Using r2SCAN in VASP, we looked for the pressure at which the mean nearest-neighbour distance of Mg2Sn (antifluorite) equals 2.80 Å to within 0.01 Å. Only the settings 0, 2, 4, 6 and 8 GPa are available for runs, so the search is limited to these.

A first run at 0 GPa comes out at 2.92 Å. Our current value is too high. Physics points the way here: pressure usually brings the atoms closer together. Following that, we moved to 2 GPa and obtained 2.88 Å.

The linear estimate from the last two runs is about 6.0 GPa. The closest setting we can use is 6 GPa, which yields 2.82 Å. From a straight line through the previous two points, the target should lie at roughly 7.3 GPa. Running at the nearest setting, 8 GPa, gives 2.80 Å. This meets the tolerance, and the search is finished.